### Screening crystals of space group R3m for a target elastic constant C13

We have 17 crystals of space group R3m and want the one whose elastic constant C13 is 44 GPa, give or take 6 GPa. Each candidate is calculated separately with PET-OMat-S in UPET 0.3.1. Previous calculations have already provided the volume per atom of all candidates, as shown here:

| candidate | volume per atom (Å³) |
|---|---|
| YScAl2N4 | 10.75 |
| HfFe2MoSb2 | 17.81 |
| VGe2B | 14.19 |
| In4CdP4S | 26.44 |
| NaTiNCl | 15.25 |
| Al2Ga3Sb2As3 | 26.26 |
| Fe3SiSn | 14.36 |
| CaSiGe | 23.49 |
| Si9Pb | 22.10 |
| Si3GeSn4 | 28.28 |
| Ti3Mo2C2N3 | 10.01 |
| TiWMoC2 | 11.83 |
| BaZrPI | 29.64 |
| Al2In3Sb4As | 32.51 |
| ScAlAs2 | 26.13 |
| ZnTlAsSe | 28.09 |
| Ti2Al3Co3 | 14.34 |

Among crystals of space group R3m, a larger volume per atom has mostly gone together with a lower elastic constant C13 in earlier results, and we can use that to pick candidates. Starting with CaSiGe, the result is 22 GPa. The result is below the target, so I moved to a crystal with a smaller volume per atom, namely HfFe2MoSb2 (17.81 Å³). That gives 99 GPa. Drawing a straight line through the last two points, the target sits near a volume per atom of 21.87 Å³. The closest remaining crystal is Si9Pb, at 22.10 Å³, which gives 40 GPa. So this crystal is the one, found after three runs.